For Ni3PtSi4 (Pmc2_1), the strain normal to the plane should come to 2.7 %, within 0.3 %. Calculations with PBE in VASP determine the biaxial strain in the (001) plane needed. Calculations are available only at the following settings: -3, -1.5, +1.5 and +3 %.

At +1.5 %, the result is −1.6 %.

The value so far is too low. Since a crystal that is stretched in a plane usually gets thinner across it, the next run moves to −3 %, which gives 2.8 %.

With this value inside the tolerance, no further runs are needed.

Between the runs, an interpolation places 2.7 % at about −2.90 %.